**A crystal with a prescribed Debye temperature from among crystals of space group P4/mmm**

Among 10 crystals of space group P4/mmm, I looked for one with a Debye temperature of 430.82 K within 20.00 K, calculating the Debye temperature with MACE-MPA-0 in MACE 0.3.16 for one candidate at a time. The following table gives the previously calculated mean nearest-neighbour distance for each candidate.

```
candidate   mean nearest-neighbour distance (Å)
ScGaN2                                   2.2106
CsPbBrCl2                                3.1378
TaAlPb2O6                                2.1164
InAgPt2                                  2.8697
TaAlIr2                                  2.6557
MgZrAl2O6                                1.9686
Mg2InTlH6                                2.1513
Ti2TaAlW4                                2.7483
Ba2SrHf3O9                               2.2562
Hf2VRh                                   2.8418
```

Among crystals of space group P4/mmm, a larger mean nearest-neighbour distance has in earlier calculations mostly gone together with a lower Debye temperature, and I relied on this to choose the next candidate.

The first candidate was Mg2InTlH6, for which I obtained a Debye temperature of 302.39 K.

The result lies below the target, which calls for a smaller mean nearest-neighbour distance. I took MgZrAl2O6, at 1.9686 Å, and its calculation gave 804.64 K.

A straight line through the last two results puts the target at a mean nearest-neighbour distance of about 2.1046 Å. Of the remaining candidates, TaAlPb2O6 comes closest, at 2.1164 Å, and it gave 453.79 K.

The search did not yield a crystal with the target value of 430.82 K. From the trend in my results and the rule I followed, the mean nearest-neighbour distance of such a crystal should lie between 2.1164 Å and 2.1513 Å, but no candidate that I have not yet computed falls there. The closest was TaAlPb2O6, with 453.79 K.